# On the choice of pressure that gives SrS (rock salt) a desired lattice parameter a

For SrS (rock salt), the aim is to find the pressure at which the lattice parameter a comes to 5.963 Å within 0.009 Å. Calculations with PBEsol, carried out in Quantum ESPRESSO, settle the matter. The calculations, however, can be carried out only at the settings 0, 1.5, 3 and 6 GPa, and the answer must therefore be sought among these values.

The search opens with a run at 3 GPa, which gives 5.868 Å. It is known that pressure usually shortens the lattice parameters. With the current value too low, this fixes the side on which the search must continue, and the run with 0 GPa returned 5.968 Å. This lies within the tolerance, and the search ends here. Interpolating between the runs, one would reach exactly 5.963 Å at about 0.15 GPa.